We look for the biaxial strain in its plane at which GeSnSb4Te8 (single layer) has a mean nearest-neighbour distance of 3.010 Å, within 0.002 Å. The runs use LDA in CP2K 2026.2. Runs can be carried out at 0, +1, +2 and +4 % and at no other setting.

The first run, at 0 %, gives 2.976 Å.

With the value too low, the next setting is chosen on the side indicated by physics: stretching a crystal usually moves its atoms apart. This gives +1 %, with the result 2.985 Å.

A straight line through the last two runs reaches the target at about +3.8 %. The nearest available setting is +4 %, which gives 3.009 Å.

The deviation from the target 3.010 Å is within the tolerance. The search ends here.